# Choice of strain along [11-20] under uniaxial stress for a target volume per atom of LuY2Ni3Sb3 (P3m1)

Runs with PET-MAD-S 1.6+D3(BJ) in UPET determine at which strain along [11-20] under uniaxial stress the volume per atom of LuY2Ni3Sb3 (P3m1) comes to 20.201 Å³, within 0.020 Å³. Runs can be made at -2, -1, 0, +1 and +2 % and at no other settings.

We start at +1 % and obtain 20.487 Å³.
The result so far is too high. The search continues on the side indicated by the fact that stretching a crystal usually gives it more volume, with -1 % giving 20.286 Å³.
A straight line through the last two runs reaches the target at about -1.8 %. The nearest available setting, -2 %, gives 20.189 Å³.
The result meets the target of 20.201 Å³ within tolerance, so the search stops here, after three runs.

The runs, listed in the order in which they were made:

| strain (%) | volume per atom (Å³) |
|---|---|
| 1 | 20.487 |
| -1 | 20.286 |
| -2 | 20.189 |